Which of 9 films that contain sulfur has an electron affinity of 5.58 eV, within 0.10 eV? Calculations in the unnamed code with HSEsol answer this, one candidate after another. The geometries come from an earlier relaxation with PBEsol, a separate method. We already have the band gap of each candidate from earlier calculations. The values are as follows.

| candidate | crystal structure | film | band gap (eV) |
|---|---|---|---|
| BaSrZn2S2O2(010) | Amm2 | 9.6 Å | 3.13 |
| Zn3Hg2S5(11-20) | R3m | 5.9 Å | 2.72 |
| HgSO4(100) | Pmn2_1 | 16.4 Å | 3.10 |
| Zn5Se2S3(100) | C2 | 17.3 Å | 2.27 |
| Mg2Zn2CdS5(11-20) | R3m | 7.9 Å | 3.52 |
| Ba6Sn3Pb3S4O14(100) | – | 9 Å, S at the surface | 1.00 |
| Ti3S2O4(001) | – | 7 Å, S at the surface | 2.00 |
| Pb5TeSeS3(11-20) | R3m | 6.4 Å | 0.96 |
| Mg2Zn3S5(11-20) | R3m | 7.7 Å | 3.90 |

Earlier results for films that contain sulfur help here. In them, band gap and electron affinity mostly move in opposite directions. The choice of candidate follows from this.

The first crystal tried is Mg2Zn2CdS5(11-20). The result is 3.29 eV. The value is too low. We therefore choose a crystal with a smaller band gap. That crystal is Zn5Se2S3(100), with 2.27 eV. It gives 4.09 eV. Since the result is too low, the next candidate has a smaller band gap. It is Ba6Sn3Pb3S4O14(100), whose band gap is 1.00 eV. The calculation gives 6.28 eV. Since the result is too high, the next candidate has a larger band gap. It is Ti3S2O4(001), whose band gap is 2.00 eV. The calculation gives 5.57 eV. This is within the tolerance of the target. This crystal is the one we were looking for.